The share of Ga replaced by Al at which LaGaO3 (R-3c) reaches a target lattice parameter a

I looked for the share of Ga replaced by Al at which the lattice parameter a of LaGaO3 (R-3c) reaches 5.3530 Å, within 0.0090 Å, by calculating it with PBEsol in VASP. Only 0, 25, 50, 75 and 100 % can be used as settings.

At 75 %, the first calculation yields 5.3950 Å. Because the result is too high and a single point gives no direction, the next run was at 25 %. It yields 5.4817 Å. A linear estimate from the last two points gives about 99 %, so I chose the nearest available setting, 100 %. This yields 5.3528 Å. This is within the tolerance of the target, so I stopped the search here.

The table below lists all runs described above, in the order in which I carried them out.

| share replaced (%) | a (Å) |
|---|---|
| 75 | 5.3950 |
| 25 | 5.4817 |
| 100 | 5.3528 |